This search finds the biaxial strain in the (10-10) plane that gives LaYAl2O6 (R32) a volume per atom of 10.514 Å³, within 0.020 Å³. Each run is a MACE-MPA-0 calculation in MACE 0.3.16. Calculations are available only at -3, -2, -1 and 0 %.

The search starts at 0 %, which gives 10.817 Å³. So far the result is too high. Because stretching a crystal usually gives it more volume, the search moves to -1 %. The result there is 10.661 Å³. The linear estimate from the last two runs is about -1.9 %. The closest setting available is -2 %, which gives 10.518 Å³. This matches the target within the tolerance. The search ends here, after three runs.